We have 9 crystals of space group P1 and want the one whose effective electron mass is 0.08 mₑ, within 0.02 mₑ. Each candidate gets its own PBEsol calculation in Quantum ESPRESSO, one after another.

The earlier calculations give us the band gap of every candidate, as the table shows:

| candidate | band gap (eV) |
|---|---|
| Mg3ZnSi4P8 | 1.5 |
| ZrHfSiO6 | 4.7 |
| Mg3ZnSi4N8 | 3.7 |
| Al3GaIn8P12 | 1.1 |
| ScAl6Ga4InN12 | 2.7 |
| Ga6In2SbAsP6 | 0.6 |
| Mg3ZnSi4As8 | 1.1 |
| BPSO3 | 4.7 |
| SiGe3As4O2 | 0.5 |

So, going by earlier results for crystals of space group P1, a larger band gap mostly means a larger effective electron mass, and that is how the candidate is chosen. The first calculation is for Mg3ZnSi4As8, and the result is 0.15 mₑ. The value lies above the target. A crystal with a smaller band gap should help, so Ga6In2SbAsP6 (0.6 eV) is next, giving 0.07 mₑ. This is the one we wanted, and the search ends after two runs.